Search over the strain along [001] under uniaxial stress for a target maximum zone-centre phonon frequency without LO shift in LaC2 (I4/mmm)

For LaC2 (I4/mmm), the strain along [001] under uniaxial stress required for a maximum zone-centre phonon frequency without LO shift of 1682.18 cm⁻¹ within 2.00 cm⁻¹ is located by successive MACE-MPA-0 runs in MACE 0.3.16. Calculations are available only at the following settings: -0.8, 0, +0.8 and +1.6 %.

At +1.6 %, the initial calculation yields 1646.36 cm⁻¹.

An extreme setting was tried first. Its result was too low, which leaves only the settings on one side of it. Of these, +0.8 % is run next and gives 1657.54 cm⁻¹.

From a straight line through the last two runs, the target lies at about -0.96 %. The run at -0.8 %, the closest available setting, gives 1682.15 cm⁻¹.

With this result inside the tolerance, the search concludes after three runs.